### Exercise: screening crystals of space group R3 by minimum optical phonon frequency

The task is to find, among 13 crystals of space group R3, one whose minimum optical phonon frequency is 38 cm⁻¹ to within 3 cm⁻¹. Each candidate is calculated in turn with PBEsol in the unnamed code.

We start from known values. The mean nearest-neighbour distance of each candidate has been calculated before, and the table shows the results.

```
candidate  mean nearest-neighbour distance (Å)
MgZnSn2O6                                2.035
AlGa5N6                                  1.923
AlIn3O6                                  1.996
Zn2GeSnO6                                1.942
LiTa2AgS6                                2.367
Si13Sn                                   2.362
Ru4SiGe3                                 2.423
Li2TaNbO6                                1.928
TaWMoN3                                  2.179
Mg2HfSiO6                                1.879
LaAl2GaO6                                1.958
Mg2TiSiO6                                1.856
Al2GaInO6                                1.911
```

For crystals of space group R3, earlier results suggest that the minimum optical phonon frequency tends to be lower when the mean nearest-neighbour distance is larger. We let this guide the search. For the first candidate, AlGa5N6, we obtain a minimum optical phonon frequency of 143 cm⁻¹. We are above the target, so we move to LiTa2AgS6, with a larger mean nearest-neighbour distance of 2.367 Å. Its result is 38 cm⁻¹. We have found the crystal we were looking for, which ends the search.